To establish the share of Be replaced by Cd at which the band gap of BeSe (zinc blende) equaled 3.85 eV to within 0.20 eV, a series of PBEsol+D3(BJ) calculations was run in GPAW. Structural relaxation had been performed beforehand with r2SCAN. Only the settings 0, 25, 50, 75 and 100 % were available for the calculations.

At 100 %, the initial run resulted in 0.45 eV. Since the opening run at an outermost setting fell short of the target, the search continued on the one remaining side, with 75 %, which yielded 1.04 eV.

Since the last change was in the correct direction but too small, we continued to 50 % and obtained 1.38 eV. The previous step moved toward the target without reaching it. A run further along, at 0 %, yielded 3.84 eV. This value fell within the tolerance, so the search was concluded after four runs.